## Finding the share of O replaced by N that gives HfTi3O8 (Cm) its desired lattice parameter c

At which share of O replaced by N does the lattice parameter c of HfTi3O8 (Cm) reach 8.747 Å, within 0.005 Å? Calculations with PBEsol in the unnamed plane-wave code are used to answer this question. Within this study, a crystal can be computed at 0, 4.17, 6.25 and 12.5 % only.

The search begins at 6.25 %, where the result is 8.766 Å. The value exceeds the target. Since one point alone gives no direction, a further run follows at 0 %, yielding 8.722 Å. A straight line through the previous two results meets the target at approximately 3.6 %. Running at the nearest available setting, 4.17 %, gives 8.744 Å. The result falls within the tolerance, which concludes the search.

The runs described above are gathered here in a single table, arranged in the order of their execution.

| share replaced (%) | c (Å) |
|---|---|
| 6.25 | 8.766 |
| 0 | 8.722 |
| 4.17 | 8.744 |